**Search for a specified mean nearest-neighbour distance among crystals of space group Pm-3n**

This memo describes a search among 8 crystals of space group Pm-3n for one with a mean nearest-neighbour distance of 2.69 Å, within 0.01 Å. Candidates are calculated one by one with MACE-MPA-0 in MACE. The mean atomic mass of each candidate is already known and is listed below.

| candidate | mean atomic mass (u) |
|---|---|
| Nb3Au | 118.92 |
| TaNb3 | 114.92 |
| Ti | 47.87 |
| V3Sn | 67.88 |
| Nb3Pb | 121.48 |
| Nb3Ge | 87.84 |
| Nb3Sn | 99.36 |
| Ti3Sn | 65.58 |

Within crystals of space group Pm-3n, earlier results show a larger mean nearest-neighbour distance for most of those with a higher mean atomic mass. This serves as a guide in choosing among the candidates.

The initial candidate is Ti, which gives 2.66 Å. The result lies below the target, so Ti3Sn is taken next because of its higher mean atomic mass of 65.58 u. It gives 2.69 Å. The search is therefore complete, with this crystal as the result after two runs.